# Search over thickness of a film with (010) faces for a set density of states near the Fermi level in Ta3CN2 (Cm)

This search looks for the thickness of a film with (010) faces giving Ta3CN2 (Cm) a density of states near the Fermi level of 0.45 states/eV per atom, with a tolerance of 0.02 states/eV per atom. Each run is a PBEsol calculation in the unnamed code. Only 4.4, 5.9, 7.4 and 8.9 Å are on offer as run settings.

A first calculation at 5.9 Å comes out at 0.60 states/eV per atom. As the value is too high and a single run gives no direction, the next run is at 8.9 Å. It comes out at 0.46 states/eV per atom. That is near enough to 0.45 states/eV per atom. Search finished after two runs.